# Finding the biaxial strain in the (0001) plane that gives Si4GeSn2 (R3m) a target density

At which biaxial strain in the (0001) plane does the density of Si4GeSn2 (R3m) reach 4.058 g/cm³, within 0.005 g/cm³? We answer this with PBE calculations in VASP 6.6.1. The available settings are -0.5, 0, +0.5 and +1 %, and no others can be used for a run.

We start at 0 % and obtain 4.026 g/cm³.

The value so far is too low. Since stretching a crystal usually lowers its density, the next run uses −0.5 %, which gives 4.056 g/cm³. At −0.5 % we get 4.056 g/cm³, which meets the target of 4.058 g/cm³. The search took two runs.